### Exercise: screening crystals with the zinc-blende structure for a target minimum direct gap

Our target is a minimum direct gap of 1.555 eV, with a tolerance of 0.200 eV. The candidates are 11 crystals with the zinc-blende structure. We compute their minimum direct gaps one by one with PW91 in VASP.

Earlier calculations provide one number per candidate, the mean nearest-neighbour distance. The table shows them.

```
candidate	mean nearest-neighbour distance (Å)
TiGe	2.533
AlSb	2.698
SiC	1.897
BN	1.569
ZnO	2.001
CuCl	2.347
ZnSe	2.483
GaP	2.383
AlAs	2.481
CdS	2.568
GaN	1.969
```

We can use a trend found in earlier results for crystals with the zinc-blende structure. In these crystals, the minimum direct gap is mostly smaller where the mean nearest-neighbour distance is larger. That guides our choice. Step 1: calculate CuCl. The result is 0.553 eV. Too low. Next comes ZnO, with a smaller mean nearest-neighbour distance of 2.001 Å. It yields 0.646 eV. This is too low. So we choose a crystal with a smaller mean nearest-neighbour distance: SiC, with 1.897 Å. It gives 4.556 eV. We draw a straight line through the last two results. It reaches the target near a mean nearest-neighbour distance of 1.977 Å. The closest candidate left is GaN (1.969 Å), which gives 1.560 eV. That is close enough to 1.555 eV. This crystal is our answer.